The search looked for an electron affinity of 1.819 eV, within 0.100 eV, among 12 single layers that contain chlorine. Each candidate was calculated in turn in GPAW at the HSE06@PBE level. The calculations used structures previously relaxed with PBE+D3(BJ).

Below, each candidate is listed with its band gap, taken from earlier calculations.

```
candidate  band gap (eV)
AlClO              7.372
NbS2Cl2            2.524
NaNbCl6            3.932
Re3S4Cl            2.209
MgZnCl4            6.064
ZrCl2              1.528
ZnCd2Cl6           5.373
BiClO              3.783
GaTeCl             3.053
CdBiClO2           4.261
AlCl3              7.015
Re3Se4Cl           1.823
```

The search was guided by a trend seen earlier for single layers that contain chlorine: where the band gap was larger, the electron affinity was mostly smaller.

The calculation for AlClO, the starting candidate, gave 1.515 eV.

To raise the value, AlCl3 was calculated next, its band gap being 7.015 eV and thus smaller. The result was 1.870 eV.

This crystal matched the target of 1.819 eV, and the search was ended after two runs.